### The biaxial strain in the (001) plane at which Zr2TiPdSi4 (Pm) attains a given volume per atom

To determine the biaxial strain in the (001) plane at which Zr2TiPdSi4 (Pm) attains a volume per atom of 16.68 Å³, within 0.02 Å³, a series of PBE calculations was carried out in VASP. Only the settings -3.6, -2.4, -1.2 and 0 % can be examined, as the runs are restricted to these values.

At 0 %, the initial run yields 16.77 Å³. It is known that stretching a crystal usually gives it more volume. As the result so far was too high, the search continued with -1.2 %, yielding 16.67 Å³. That result falls within the tolerance, which brought the search to an end. The runs suggest, on interpolation, that exactly 16.68 Å³ is reached at about -1.08 %.